Our aim was to locate the share of In replaced by Al at which GaIn3O6 (R3) has a formation energy of -1.5597 eV/atom, allowing a deviation of 0.0500 eV/atom, and we did this through a series of PBE calculations in Quantum ESPRESSO. The set of settings we were able to run comprises 0, 33.3, 66.7 and 100 % and nothing else.

The first run, at 100 %, gave -2.6717 eV/atom. After the first run, made at an extreme of the range, came out too low, the direction of the search was fixed, and the following run at 66.7 % produced -2.2801 eV/atom.

Drawing a straight line through the two most recent results puts the target near 5 %. We therefore chose 0 %, which is as close as the settings allow, and found -1.5936 eV/atom. Since this is within the tolerance, the search was complete.

The runs discussed in this report are summarised below, arranged in the order in which they were performed.

```
share replaced (%)  formation energy (eV/atom)
100                                    -2.6717
66.7                                   -2.2801
0                                      -1.5936
```